The question here is which of the 15 crystals that contain iron comes to a maximum atomic spin moment of 2.175 μB, to within 0.100 μB. Calculations are done one candidate at a time, with LDA in CP2K. Before these calculations, all geometries had been optimised using PBE. Previous calculations supply the density of states near the Fermi level of each candidate, shown in the table that follows.

```
candidate  structure  DOS within 0.2 eV of the Fermi level (states/eV per atom)
Fe5Ni2          C2/m                                                       0.92
FeCu4           R-3m                                                       1.04
FeCo            R-3m                                                       1.11
Mn2FeGe         Ama2                                                       0.88
MnFeNi2        I-4m2                                                       0.69
CrFeO3           R32                                                       1.73
FeGe           P2_13                                                       0.93
LaYFe2O6      P4/mmm                                                       0.46
FeO         P4_2/mmc                                                       1.03
Fe5Cu3        I4/mmm                                                       0.83
FeGe          P6/mmm                                                       0.84
V3Fe3Sn2       P-6m2                                                       0.80
Fe2SiGe         P2_1                                                       0.81
FeCo            Cmmm                                                       0.86
Cr3Fe3Sn2      P-6m2                                                       1.80
```

Earlier work on crystals that contain iron suggests that their densities of states near the Fermi level and maximum atomic spin moments mostly move in opposite directions, a higher density of states near the Fermi level going with a smaller maximum atomic spin moment. That guided the selection here.

1. Fe2SiGe is calculated first and gives 1.166 μB.
2. To bring the value up, a candidate with a lower density of states near the Fermi level is needed. MnFeNi2, whose density of states near the Fermi level is 0.69 states/eV per atom, gives 3.475 μB.
3. Taking the last two results as points on a straight line places the target at a density of states near the Fermi level near 0.76 states/eV per atom. With 0.80 states/eV per atom, V3Fe3Sn2 is the nearest remaining candidate. It gives 2.216 μB.

The result lies within the tolerance, which makes this the crystal being looked for.